The mean nearest-neighbour distance of Fe (bcc) as the thickness of a film with (111) faces is varied

We sought the thickness of a film with (111) faces at which the mean nearest-neighbour distance of Fe (bcc) reaches 2.3846 Å, within 0.0020 Å. The mean nearest-neighbour distance was calculated with PET-OMat-S in UPET. Only 4.9, 8.1, 11.3 and 14.6 Å are available as settings for the runs.

We started at 4.9 Å. This gives 2.3786 Å.

The first run, at one end of the range of settings, gave a value below the target. All remaining settings lay on one side of it. We therefore ran 8.1 Å next, which gave 2.3854 Å.

The result is close enough to 2.3846 Å, so no further runs were needed.